Calculations with PBE, done in the unnamed code, are used to find the share of Y replaced by Al at which the mean nearest-neighbour distance of YScN2 (C2) comes to 2.1821 Å, within a tolerance of 0.0100 Å. For reference, the available settings are 0, 33.3, 66.7 and 100 %, and no others.

We begin at 66.7 %, which gives 2.0869 Å.

Since the result is too low and the direction is not yet known, the next run is at 33.3 %. It yields 2.1775 Å.

With this, the target of 2.1821 Å is reached within the tolerance, and no further runs are needed.